We searched for the pressure that brings the Debye temperature of BaO (rock salt) to 305 K within 1 K, calculating each setting with PET-OMAD-S in UPET. Calculations are available only at 0, 1.5, 3 and 6 GPa, so the answer is limited to these settings.

The first run, at 3 GPa, gives 308 K. As the result is too high and the direction is not yet known, a second run at 6 GPa followed, giving 312 K. The value moved away from the target, and the next run was therefore at 1.5 GPa, on the opposite side. It gives 305 K. That settles it: 1.5 GPa gives 305 K, which meets the target.